# Which biaxial strain in the (0001) plane gives Si (P6_3/mmc) the wanted minimum direct gap

Finding the biaxial strain in the (0001) plane at which the minimum direct gap of Si (P6_3/mmc) is 0.7 eV, within 0.1 eV, took several G0W0@LDA calculations in ABINIT, which I describe below. Before these calculations, the structures were relaxed with PBEsol. Bear in mind that the calculations can be set up at 0, +1.5, +3 and +4.5 % and at no other settings.

At 0 %, the first calculation came out at 1.6 eV. With the first run at the very end of the range and its value too high, there was just one direction left to go. +3 % came next and gave 1.0 eV. The last two runs, joined by a straight line, point to about +4.5 %. I ran the nearest setting available, +4.5 %, which came out at 0.7 eV. Since this lies within the tolerance, the search was complete after three runs.

All of the runs described so far are listed below, from first to last.

```
strain (%),minimum direct gap (eV)
0,1.6
3,1.0
4.5,0.7
```